Which of 14 crystals that contain nickel has a Debye temperature of 559.25 K, within 10.00 K? The Debye temperature is calculated for one candidate at a time with r2SCAN in the unnamed plane-wave code. Earlier calculations give the following values of mean nearest-neighbour distance for the candidates.

\begin{tabular}{lrr}
\hline
candidate & structure & mean nearest-neighbour distance (Å) \\
\hline
MnNiF6 & R-3 & 1.836 \\
Fe2Ni4Pt3 & C2/m & 2.558 \\
NiRuSi4 & P4/mmm & 2.352 \\
AlNi & CsCl type & 2.480 \\
Al4NiRu3 & Im-3m & 2.559 \\
CaCoNiSi2 & I-4m2 & 2.427 \\
Ni8W & I4/mmm & 2.480 \\
SrNiWAs2 & I-4m2 & 2.619 \\
NiW3 & Cu3Au type & 2.741 \\
NiSi & Pnma & 2.263 \\
Zr3TiNi4Ge4 & P-43m & 2.492 \\
V3Ni & Pm-3n & 2.386 \\
NiAgRu2 & P4/mmm & 2.586 \\
NiMo3 & Cu3Au type & 2.723 \\
\hline
\end{tabular}

Earlier results for crystals that contain nickel show that those with a larger mean nearest-neighbour distance mostly have a lower Debye temperature. This guides the choice of candidates. Starting with CaCoNiSi2, the calculation gives 509.90 K. This is too low, so a crystal with a smaller mean nearest-neighbour distance comes next: NiRuSi4, whose mean nearest-neighbour distance is 2.352 Å. It gives 433.58 K. For NiRuSi4, the value moved the wrong way despite the mean nearest-neighbour distance, which shows that the mean nearest-neighbour distance does not decide everything. The search continues from here. The next candidate, NiSi, has a smaller mean nearest-neighbour distance (2.263 Å), as the last result was too low. It gives 564.10 K. With this crystal found, the search is complete after three runs.